The aim is a crystal with a density of 5.105 g/cm³, within 0.200 g/cm³, chosen from 11 crystals that contain zirconium. Candidates are calculated one by one with PET-OMAD-S in UPET. I already know the mean atomic mass of all candidates. Here it is:

| candidate | structure | mean atomic mass (u) |
|---|---|---|
| ZrTiO4 | P2_12_12 | 33.8 |
| Zr2HfCN2 | C2/c | 66.8 |
| ZrVC2 | P4/mmm | 41.5 |
| ZrHf3Ta2N6 | C2 | 89.4 |
| ZrTaV2N4 | R-3m | 53.8 |
| Zr2HfCN2 | Imm2 | 66.8 |
| ZrGa3 | I4/mmm | 75.1 |
| ZrHfTiGeO8 | I-4 | 43.2 |
| ZrHf2C3 | P-3m1 | 80.7 |
| ZrNb3Si4 | Pmm2 | 60.3 |
| ZrMoTe8 | P422 | 120.8 |

Among crystals that contain zirconium, a higher mean atomic mass has mostly gone with a higher density in earlier results, so I let that steer the search. The first candidate is Zr2HfCN2 (Imm2). It gives 9.286 g/cm³. Since the value lies above the target, I choose a crystal with a lower mean atomic mass. This is ZrTiO4 (33.8 u), which gives 5.009 g/cm³. That is within the tolerance, so this is the crystal I was looking for.